## Pressure and the density of ZrSi2GeO8 (P3)

Calculations with MACE-MPA-0 in MACE show at which pressure the density of ZrSi2GeO8 (P3) comes to 2.70 g/cm³, within 0.02 g/cm³. The available settings are 0, 2, 4 and 8 GPa. No others can be used.

We start at 0 GPa. The result is 2.53 g/cm³. The value so far is too low. It is known that pressure raises the density. The next run therefore used 4 GPa and gave 2.84 g/cm³.

The last two runs suggest, on a straight line, about 2.2 GPa. So the next run is at 2 GPa, the nearest setting. It gives 2.71 g/cm³. The result lies within the tolerance. No further runs are needed.

The table below lists all runs in the order they were made.

```
pressure (GPa)  density (g/cm³)
0                          2.53
4                          2.84
2                          2.71
```